Among 12 point defects in crystals that contain zinc, we seek one whose change in volume per atom is -3.010 %, to within 0.300 %. Runs in VASP 6.6.1 with PBE give the change in volume per atom candidate by candidate. The distance to the site's neighbours of each candidate is known from earlier calculations and appears below.

```
candidate   crystal structure                      defect  mean distance to neighbours (Å)
ZnSiN2                    R3m                       25% B                           1.4400
ZnAl4CdO8               F-43m  Ga-doped, cell of 56 atoms                           1.8922
ZnSnAs2                 P-4m2  Bi-doped, cell of 32 atoms                           2.8590
LaZn2             cubic Laves                    6.25% Al                           2.8377
ZnCd2TeSe2               P3m1                    12.5% Bi                           2.8654
ZnGa2O4                spinel                     6.25% N                           2.0067
ZnO                  wurtzite                    5.56% Al                           1.8147
Sr2Zn5Ag5                P6mm                      20% Pd                           2.7478
Zn2Ni3O8               P6_3mc   F-doped, cell of 26 atoms                           2.0187
Zn2SiO4                 I-42d  Sb-doped, cell of 28 atoms                           2.2747
ZnCdSe2                  P3m1  Al-doped, cell of 32 atoms                           2.4961
ZnCdSnO4               Pmc2_1                     6.25% N                           2.1495
```

Earlier results on point defects in crystals that contain zinc guide the selection. Where the distance to the site's neighbours is larger, the change in volume per atom is mostly larger as well.

The search begins with F-doped Zn2Ni3O8, whose change in volume per atom is 0.793 %. That is too high, so the next candidate has a smaller distance to the site's neighbours: ZnSiN2 with 25% B, at 1.4400 Å. It gives -5.375 %. The linear estimate from the last two results is a distance to the site's neighbours of about 1.6619 Å. The nearest remaining candidate is ZnO with 5.56% Al, at 1.8147 Å, which gives -0.223 %. The search ends without a match. The results so far and the search rule place the wanted crystal at a distance to the site's neighbours between 1.4400 Å and 1.8147 Å, but no untried candidate falls in that range. The closest result is that of ZnSiN2 with 25% B, at -5.375 %.